Which of 9 crystals of four elements has an elastic constant C11 of 60.85 GPa, to within 10.00 GPa? We calculate the elastic constant C11 for one candidate at a time, using PET-OMat-S in UPET.

The table below lists, for each candidate, the volume per atom obtained in earlier calculations.

| candidate | volume per atom (Å³) |
|---|---|
| ZrHfTaN3 (P3m1) | 11.5 |
| Pt2IrMo3Si3 (P3m1) | 17.1 |
| Ge4SnSe3S2 (R-3m) | 22.6 |
| Co5Ni2SiGe3 (P-6m2) | 12.1 |
| Ta2CrWN2 (P4mm) | 11.9 |
| Zn2CdHgTe4 (P-42m) | 32.9 |
| Li2VSbO6 (P4/m) | 10.7 |
| CsYV2O6 (P4/mmm) | 12.3 |
| MnZnTeSe (P3m1) | 22.1 |

Earlier results for crystals of four elements show that volume per atom and elastic constant C11 mostly move in opposite directions, so that a larger volume per atom tends to go with a smaller value of elastic constant C11. We use this to guide the choice among the candidates. We start with CsYV2O6, for which the calculation gives 231.94 GPa. We are above the target and therefore move to a larger volume per atom. For MnZnTeSe, at 22.1 Å³, we find 67.44 GPa. This is the crystal we were looking for, and it took two runs to find it.